We want the pressure that brings the minimum direct gap of Sc3InO6 (Pm) to 2.772 eV, allowing 0.010 eV either way. Calculations with PBE in GPAW 26.7.0 settle this. The workflow supports runs at 0, 2, 4 and 8 GPa and at no other settings.

At 8 GPa, the first run gives 2.918 eV. A first run at the outermost setting gave a value that was too high. The only way to go from there is toward the other end, so we tried 2 GPa next and got 2.778 eV. That falls within the tolerance, which finishes the search after two runs.